The search covers 11 crystals that contain silicon and looks for an elastic constant C12 of 61.6 GPa ± 6.0 GPa. Each candidate gets its own r2SCAN+rVV10 calculation in VASP 6.6.1. From earlier calculations, the candidates have the following volumes per atom:

| candidate | structure | volume per atom (Å³) |
|---|---|---|
| SiGeSn2 | P-4m2 | 27.8 |
| SiGe7 | P-43m | 22.4 |
| Si5Ge3 | P-43m | 21.0 |
| TaSi2 | P6_222 | 14.4 |
| Si7Sn | I-42m | 21.6 |
| SiPbC2 | P-6m2 | 18.2 |
| ZrSiO4 | I-4m2 | 11.4 |
| TaSi2 | I4/mmm | 14.5 |
| GeSiC2 | P-6m2 | 15.2 |
| Ni3Si | Cu3Au type | 10.3 |
| ZrSi | rock salt | 19.6 |

Earlier results on crystals that contain silicon guide the selection. Where the volume per atom is larger, the elastic constant C12 is mostly lower.

The search begins with SiPbC2, whose elastic constant C12 is 186.5 GPa.

Since the value is too high, we choose SiGeSn2, whose volume per atom is larger at 27.8 Å³. Its result is 22.4 GPa.

Since the value is too low, we choose Si7Sn, whose volume per atom is smaller at 21.6 Å³. Its result is 58.9 GPa.

This crystal meets the target of 61.6 GPa. The search ends after three runs.